Search among 10 crystals that contain palladium for a volume per atom of 17.195 Å³, within 0.300 Å³. Method: PBEsol in GPAW, one candidate per run.

The mean atomic mass of each candidate is already known:

| candidate | structure | mean atomic mass (u) |
|---|---|---|
| Pd3Pb2Se2 | R-3m | 127.4 |
| Ni3PdSn4 | Pm | 94.7 |
| SrPd2Si2 | I4/mmm | 71.3 |
| Ti3PdSi4 | Pm | 45.3 |
| CuPd2Bi | P-6m2 | 121.3 |
| Ag2Au3Pd4Sn3 | P-3m1 | 132.4 |
| In4Pd | I4_1/a | 113.1 |
| Li3Pd | I4/mmm | 31.8 |
| Pd2Si | P6_3/mmc | 80.3 |
| In2Au4PdSn | Pmm2 | 155.3 |

Guide for the choice: in earlier results on crystals that contain palladium, those with a higher mean atomic mass mostly had a larger volume per atom.

1. The search begins with Pd2Si, which gives 13.908 Å³.
2. The value is too low. Pd3Pb2Se2, with a higher mean atomic mass of 127.4 u, comes next and gives 20.870 Å³.
3. A straight line through the last two results puts the target at a mean atomic mass of about 102.5 u. Nearest among those left: Ni3PdSn4 (94.7 u), giving 16.975 Å³.

This crystal satisfies the search for 17.195 Å³. Total: three runs.